The question is at which biaxial strain in the (001) plane the density of YBiSbBrO4 (I4/mmm) reaches 7.213 g/cm³, within 0.009 g/cm³. I answered it with PBEsol calculations in the unnamed code. The settings available are -0.75, 0, +0.75 and +1.5 %. No other values can be run.

I started at 0 %, which gives 7.148 g/cm³. The value so far is too low. Since stretching a crystal usually lowers its density, the next setting to try is −0.75 %, and that gives 7.209 g/cm³. That meets the target within the tolerance, and the search ends here.